# Al2InN3 (I-4m2): the biaxial strain in the (001) plane that gives a chosen density

Search over biaxial strain in the (001) plane for Al2InN3 (I-4m2). Target density: 4.998 g/cm³ within 0.010 g/cm³. Each run is a PBEsol calculation in VASP. The available settings are -4.5, -3, -1.5 and 0 %. No others can be run.

At 0 %, the first calculation gives 4.872 g/cm³. The result is too low. From physics, stretching a crystal usually lowers its density. That points to -3 % as the next setting. -3 % gives 5.002 g/cm³. The target was 4.998 g/cm³. This result is within the tolerance. No further runs are needed. An interpolated estimate for exactly 4.998 g/cm³: about -2.91 %.